## Adjusting the pressure to reach a target band gap in NaLiB2O4 (I-4)

At which pressure does the band gap of NaLiB2O4 (I-4) come to 7.007 eV, within 0.020 eV? This is found out here by a series of calculations with PBE, carried out in VASP. Calculations can be run only at the following settings: 0, 1.5, 3, 4.5 and 6 GPa.

The search is started at 0 GPa, where 6.714 eV is obtained. A value that is too low was found at the first setting, which lies at the edge of the available range. All remaining candidates are on one side of it. 1.5 GPa is therefore chosen, and the result is 6.816 eV.

The next setting is found with a straight line through the last two runs, which meets the target at about 4.3 GPa. At 4.5 GPa, the nearest setting available, a value of 7.011 eV is obtained. The required accuracy has been reached, and the search is finished with three runs.